Goal: among 10 films with (010) faces, find one with an ionisation energy of 5.09 eV (tolerance 0.07 eV). Each candidate is calculated separately in GPAW 26.7.0 at the PBEsol level.

The table below gives the mean nearest-neighbour distance of the candidates as found in earlier calculations.

| candidate | crystal structure | film | mean nearest-neighbour distance (Å) |
|---|---|---|---|
| PbTe(010) | NiAs type | 7.7 Å | 3.06 |
| Sc2GeTe2Se2(010) | Imm2 | 8.5 Å | 2.66 |
| AlGa3SbAs3(010) | Cm | 8.2 Å | 2.47 |
| CdAs(010) | Pbca | 7.8 Å | 2.55 |
| NbVO5(010) | Cm | 5.6 Å | 1.73 |
| ZrHfO4(010) | P2_1/m | 7.1 Å | 2.01 |
| AlGaS3(010) | C2/m | 3.6 Å | 2.23 |
| BiSbTe2Se(010) | Cm | 8.5 Å | 2.76 |
| TiO2(010) | P2_1/c | 4.9 Å | 1.81 |
| Zn2SeS(010) | Cm | 5.8 Å | 2.31 |

Guide for the choice: in earlier results for films with (010) faces, a larger mean nearest-neighbour distance mostly comes with a lower ionisation energy.

Run 1 is NbVO5(010). Result: 6.58 eV.

The result is above target. Next comes CdAs(010), whose mean nearest-neighbour distance is larger at 2.55 Å, and it gives 4.61 eV.

A straight line through the last two results puts the target at a mean nearest-neighbour distance of about 2.35 Å. Nearest among those left is Zn2SeS(010) (2.31 Å), which gives 6.01 eV.

On a linear estimate, the required mean nearest-neighbour distance is about 2.47 Å. The nearest remaining crystal, AlGa3SbAs3(010) with 2.47 Å, gives 4.96 eV.

Closest so far: AlGa3SbAs3(010), at 4.96 eV. The search rule and the results point to a mean nearest-neighbour distance from 2.31 Å to 2.47 Å for the wanted crystal, and no untried candidate has one in that range. Search closed after four runs with no crystal found.